At which biaxial strain in the (001) plane does the effective hole mass of ScInSiGeO7 (P1) reach 2.12 mₑ, within 0.01 mₑ? Calculations with PBEsol in GPAW 26.7.0 answer this. The crystal structures were relaxed beforehand with a different method, r2SCAN. The available settings are -1, -0.5, 0 and +0.5 %, and no others.

At 0 %, the first run gives 2.20 mₑ. Too high. One point cannot show the direction. We try −0.5 % and get 2.12 mₑ. That is close enough. The search took two runs.